# Finding the strain along [010] under uniaxial stress that gives Si3Ge3N8 (Pm) a chosen volume per atom

For Si3Ge3N8 (Pm), a volume per atom of 11.26 Å³ is targeted, with a tolerance of 0.01 Å³. The strain along [010] under uniaxial stress is varied, and each setting is calculated with PET-MAD-S 1.6 in UPET. The search is restricted to -2.25, -1.5, -0.75 and 0 %, since runs are possible at these settings alone.

Starting at 0 %, the calculation returns 11.31 Å³. The value obtained so far was too high. It is known that stretching a crystal usually gives it more volume. The next run therefore used -0.75 %, on the side this points to. It gave 11.26 Å³. The result meets the target of 11.26 Å³ within the tolerance. No further run is needed, and the search ends after two runs.